Candidates from a set of 11 crystals of space group Fdd2 are calculated one at a time with PBEsol in VASP 6.6.1, until one shows a density of states near the Fermi level of 0.440 states/eV per atom within 0.020 states/eV per atom.

For every candidate, the mean atomic mass is already known and appears in the following table.

\begin{tabular}{lr}
\hline
candidate & mean atomic mass (u) \\
\hline
VAlGe & 50.18 \\
La2AlPd2 & 103.53 \\
TiSiGe & 49.53 \\
TiGaSb & 79.78 \\
Ba2AlPd2 & 102.90 \\
Ca2AlPd2 & 64.00 \\
Eu2AlPd2 & 108.75 \\
Sr2AlPd2 & 83.01 \\
Ca2Pd2Ge & 73.13 \\
VGaGe & 64.43 \\
VGeSn & 80.76 \\
\hline
\end{tabular}

For crystals of space group Fdd2, earlier results link a higher mean atomic mass to a higher density of states near the Fermi level in most cases, which directs the search. The first candidate, TiSiGe, gives 0.364 states/eV per atom. The value falls short of the target, and we choose VAlGe, whose mean atomic mass is higher at 50.18 u. It gives 0.426 states/eV per atom. This crystal therefore matches the target of 0.440 states/eV per atom, and the search stops after two runs.